The aim is to find the biaxial strain in the (10-10) plane that brings the mean nearest-neighbour distance of Si3Ge (P3m1) to 2.326 Å, within 0.002 Å. Each run is an LDA calculation in VASP 6.6.1. For reference, the available settings are -2, -1, 0, +1 and +2 %, and no others.

The search starts at +2 %, with a result of 2.366 Å. The value so far is too high. Since stretching a crystal usually moves its atoms apart, the next run moves to 0 %, which gives 2.355 Å. The last step went the right way but not far enough, so the next run is at −1 %, further on. It gives 2.341 Å. From the last two runs, a linear estimate gives roughly −2.1 %. The next run is at −2 %, the nearest available setting, with a result of 2.327 Å. This lies within the tolerance, so the search ends after four runs.